This search runs through 11 crystals that contain titanium one at a time, calculating the density of states near the Fermi level with revPBE in FLEUR MaX-R8.1, until one gives 0.410 states/eV per atom within 0.030 states/eV per atom. The geometries had been relaxed with PBEsol before the present calculations.

For each candidate, the mean atomic mass is known in advance. The table lists it.

| candidate | structure | mean atomic mass (u) |
|---|---|---|
| TiNbMo2 | Heusler | 83.2 |
| TiRuP | P-62m | 60.0 |
| TiAlBi2O6 | P4/mmm | 58.9 |
| Zr2Ti3N5 | I4/mmm | 39.6 |
| TiZn2Pd | Heusler | 71.3 |
| Zr2Ti3N5 | R-3m | 39.6 |
| Ti6AuIr | Pm-3 | 84.5 |
| Ti2SiGe | Cmmm | 49.1 |
| TiBiO3 | cubic perovskite | 61.0 |
| Ti2FeSe2S2 | C2/m | 53.4 |
| TiTaO4 | R-3m | 48.8 |

The search is guided by earlier results for crystals that contain titanium, in which a higher mean atomic mass mostly came with a higher density of states near the Fermi level.

The first candidate is TiNbMo2. Its density of states near the Fermi level comes out as 1.077 states/eV per atom.

The result exceeds the target. Next comes TiTaO4, whose mean atomic mass is lower at 48.8 u. Result: 0.675 states/eV per atom.

Since the value is above the target, the search moves to a lower mean atomic mass. Zr2Ti3N5 (I4/mmm), at 39.6 u, yields 0.418 states/eV per atom.

The search ends with this crystal.